At what biaxial strain in the (010) plane does the mean nearest-neighbour distance of Si2GeC (Cm) come to 2.0671 Å, within 0.0020 Å? This is answered by calculations with GFN1-xTB, carried out in tblite. Within this data set, results can only be looked up at -3.6, -2.4, -1.2 and 0 %.

At 0 %, the first calculation gives 2.0796 Å. So far the value is too high. It is known that stretching a crystal usually moves its atoms apart. This points to -1.2 % as the next setting, and the run there gives 2.0670 Å. The result is within the tolerance, so the search stops here. For exactly 2.0671 Å, interpolation between the runs gives a setting of about -1.19 %.